Among 10 crystals that contain tungsten, one with a formation energy of -0.71 eV/atom, within 0.02 eV/atom, is sought. The formation energy is calculated for one candidate after another with rev-vdW-DF2 in CP2K 2026.2.

The mean nearest-neighbour distance of each candidate is known from earlier calculations and is listed below.

```
candidate           mean nearest-neighbour distance (Å)
WMo3S8 (P-6m2)                                    2.422
WSeS (P-6m2)                                      2.485
WMoTe3S (P3m1)                                    2.654
NbW2Si5Ge (Cm)                                    2.640
Nb3WTe7S (Pm)                                     2.750
Ta2WMoSe8 (Imm2)                                  2.580
W4Se5S3 (P3m1)                                    2.488
WSnSeS3 (P3m1)                                    2.553
Ta2Nb3WC3N3 (P31m)                                2.184
Ti6TaWC8 (P2/m)                                   2.164
```

Earlier results for crystals that contain tungsten indicate that a larger mean nearest-neighbour distance mostly comes with a higher formation energy, and the candidates are chosen with this in mind. Ta2Nb3WC3N3 is calculated first and yields -0.92 eV/atom. The value lies below the target. The next candidate, WMo3S8, has a larger mean nearest-neighbour distance (2.422 Å) and yields -1.04 eV/atom. Against the rule of thumb, the result for WMo3S8 lies further from the target, so other factors besides the mean nearest-neighbour distance must play a role. The search continues. As the value is too low, NbW2Si5Ge is calculated next, its mean nearest-neighbour distance being larger at 2.640 Å. The result is -0.23 eV/atom. With a straight line through the last two results, the target is placed at a mean nearest-neighbour distance of about 2.511 Å. Of the candidates left, W4Se5S3 is nearest, at 2.488 Å, and the result is -0.71 eV/atom. The target value of -0.71 eV/atom is reached with this crystal, after four runs in total.